Calculations with PET-OMat-S in UPET 0.3.1 are used to determine the biaxial strain in the (001) plane at which the strain normal to the plane of AlCo (CsCl type) equals −1.431 %, within a tolerance of 0.200 %. Runs are available at -1.6, -0.8, +0.8 and +1.6 % and at no other settings.

A first calculation is made at −0.8 %. The result is 0.894 %. It is known that a crystal that is stretched in a plane usually gets thinner across it. With the present value too high, the search therefore continues with +1.6 %, and the result is −1.432 %. The result falls within the tolerance, and the search stops after two runs.